Selecting from crystals of space group C2/m that contain carbon by formation energy

This search covers 13 crystals of space group C2/m that contain carbon. We seek a formation energy of -0.69 eV/atom within 0.03 eV/atom. Each candidate is calculated in turn with r2SCAN in VASP 6.6.1.

Earlier calculations provide the following values of mean nearest-neighbour distance.

```
candidate	mean nearest-neighbour distance (Å)
Nb4V2C3	2.1208
TiTa3C2	2.1767
Hf2Ti3NbC6	2.2100
ZrNb5C6	2.2375
Ta3W2C5	2.1671
Zr5CN4	2.2809
TaWC2	2.1663
TaNb3C4	2.2313
Zr3HfC4	2.3372
LuCN	1.6851
ZrVC2	2.1798
ZrTa2C3	2.2479
ZrAl5C6	2.1219
```

For crystals of space group C2/m that contain carbon, mean nearest-neighbour distance and formation energy mostly move in opposite directions in earlier results. A larger mean nearest-neighbour distance therefore suggests a lower formation energy.

First, Nb4V2C3: the formation energy is -0.56 eV/atom.

Since the value is too high, we try TaWC2. Its mean nearest-neighbour distance of 2.1663 Å is larger. The result is -0.23 eV/atom.

The result for TaWC2 moved away from the target, against the rule of thumb. So mean nearest-neighbour distance is not all that counts. The search goes on. Since the value is too high, we try Zr5CN4. Its mean nearest-neighbour distance of 2.2809 Å is larger. The result is -1.84 eV/atom.

The last two results suggest, by a linear estimate, a mean nearest-neighbour distance of about 2.1990 Å. Hf2Ti3NbC6 is closest among those left, at 2.2100 Å. It yields -1.03 eV/atom.

Linear estimate: a mean nearest-neighbour distance of about 2.1802 Å. Nearest remaining candidate: ZrVC2, at 2.1798 Å. Result: -0.67 eV/atom.

The target is met by ZrVC2, at -0.67 eV/atom. In total, we made five runs.